### Controlling the lattice parameter b of Cu3AsS4 (I-42m) with the share of Cu replaced by Ag

The task is to find the share of Cu replaced by Ag that gives Cu3AsS4 (I-42m) a lattice parameter b of 7.43 Å within 0.03 Å. Each run is an r2SCAN calculation in VASP 6.6.1. We can run the calculations at 0, 33.3, 66.7, 83.3 and 100 % and at no other setting.

A first calculation at 100 % returns 8.09 Å. The opening run was at the limit of the settings and gave too high a value. All other settings are therefore on the same side, and 66.7 % came next. It returned 8.05 Å. Still short of the target, though moving the right way. A run further on at 33.3 % gives 7.57 Å. The last step went the right way but not far enough, so the next run is at 0 %, further along. It gives 7.44 Å. That result is within the tolerance of the target, which ends the search.

Below is each run in turn, in the same order as in the text above.

| share replaced (%) | b (Å) |
|---|---|
| 100 | 8.09 |
| 66.7 | 8.05 |
| 33.3 | 7.57 |
| 0 | 7.44 |